Volume per atom of Ta4Co7Cu (C2/m) and the biaxial strain in the (100) plane required for a given value

This entry determines, by calculations with EAM in LAMMPS, the biaxial strain in the (100) plane that brings the volume per atom of Ta4Co7Cu (C2/m) to 12.99 Å³ within 0.01 Å³. Calculations are available at the following settings only: -1, -0.5, 0, +0.5 and +1 %.

The first calculation, at 0 %, yields 13.06 Å³. The last value was too high, and stretching a crystal usually gives it more volume. Accordingly, -1 % is tried next and yields 12.92 Å³. Linear estimation from the last two runs suggests -0.50 %. Taking the nearest available setting, -0.5 %, one obtains 12.99 Å³. This falls within the tolerance of the target, so the search ends.